## Tuning the density of Zr3HfCN3 (R3m) by biaxial strain in the (0001) plane

Find the biaxial strain in the (0001) plane at which Zr3HfCN3 (R3m) has a density of 8.420 g/cm³, within 0.020 g/cm³. The runs use PET-MAD-S 1.6 in UPET 0.3.1. Runs are possible only at -1.2, 0, +1.2 and +2.4 %.

We begin at 0 % and obtain 8.548 g/cm³. Because stretching a crystal usually lowers its density, a result that is too high calls for +2.4 % next. It gives 8.290 g/cm³. By a straight line through the last two runs, the target lies at about +1.2 %. Running +1.2 %, the closest available, yields 8.418 g/cm³. This is within the tolerance, and the search stops here, after three runs.